Target: a volume per atom of 17.40 Å³ for WMoTeS3 (P3m1), within 0.07 Å³. The biaxial strain in the (0001) plane is varied, and each run is calculated with PBE+D3(BJ) in GPAW 26.7.0. The available settings are limited to -4.5, -3, -1.5 and 0 %.

Starting at 0 %, the result is 18.76 Å³. The result so far is too high. The search continues on the side indicated by the fact that stretching a crystal usually gives it more volume, with −3 % giving 17.85 Å³.

A straight line through the last two runs reaches the target at about −4.5 %. The nearest available setting, −4.5 %, gives 17.40 Å³. The result is within tolerance, which ends the search after three runs.

The runs, listed in the order in which they were made:

\begin{tabular}{lr}
\hline
strain (\%) & volume per atom (Å³) \\
\hline
0 & 18.76 \\
-3 & 17.85 \\
-4.5 & 17.40 \\
\hline
\end{tabular}